# Finding the biaxial strain in the (0001) plane that sets the mean nearest-neighbour distance of Ta4Nb3C7 (R-3m)

For Ta4Nb3C7 (R-3m), the biaxial strain in the (0001) plane is changed until the mean nearest-neighbour distance is 2.252 Å, within 0.002 Å. All runs are done with PBE in the unnamed code. Only the values -2, -1, 0, +1 and +2 % can be sampled in the calculations.

The starting point is 0 %. It gives 2.233 Å. The last value was too low. It is known that stretching a crystal usually moves its atoms apart. This points to +1 % as the next setting. The run gave 2.243 Å. From a straight line through the last two points, the target lies at about +1.9 %. The run at +2 % gives 2.252 Å. This meets the target of 2.252 Å within the tolerance. The search ends.